Finding the biaxial strain in the (001) plane that gives Nd2CuO4 (I4/mmm) a chosen volume per atom

For Nd2CuO4 (I4/mmm), the question is which biaxial strain in the (001) plane gives a volume per atom of 12.580 Å³ within 0.030 Å³. It is answered with PBEsol calculations, run in the unnamed plane-wave code. Runs are possible at -1.5, -0.75, 0, +0.75 and +1.5 %, and not at any setting in between.

A first run is made at 0 %. It gives 12.710 Å³.

It is known that stretching a crystal usually gives it more volume. As the value obtained so far is too high, the search moves to -1.5 %, and the result there is 12.450 Å³.

A linear estimate from the last two results places the target near -0.75 %, so the next run is at -0.75 %, the closest setting. It gives 12.579 Å³.

The result lies within the tolerance, and the search stops here.